**Matching a set Young's modulus within crystals that contain nickel**

This entry identifies which of 9 crystals that contain nickel has a Young's modulus of 250.22 GPa, within 6.00 GPa. It calculates the Young's modulus for one candidate at a time with MACE-MPA-0 in MACE.

Earlier calculations give the volume per atom of each candidate, as the following table lists.

| candidate | structure | volume per atom (Å³) |
|---|---|---|
| Ni2PdPt | Cmmm | 13.3 |
| Ni2AuSn | P4_2/mmc | 14.9 |
| CoNiPdPt | Pmmm | 13.4 |
| LiNi3C | Pm-3m | 10.6 |
| Co3Ni | P2/m | 10.9 |
| Co2NiRu | P4/mmm | 11.8 |
| MnFe3Ni8 | C2/m | 11.3 |
| Ni3PtSi8 | R-3m | 14.2 |
| NiCu2Pt | R3m | 12.9 |

For crystals that contain nickel, earlier results link a larger volume per atom to a lower Young's modulus in most cases. The choice of the next candidate follows this trend. Starting with Ni2AuSn, the search obtains 89.45 GPa. Too low. A candidate with a smaller volume per atom follows, namely MnFe3Ni8 at 11.3 Å³, and yields 250.37 GPa. The crystal therefore fits the target, which ends the search.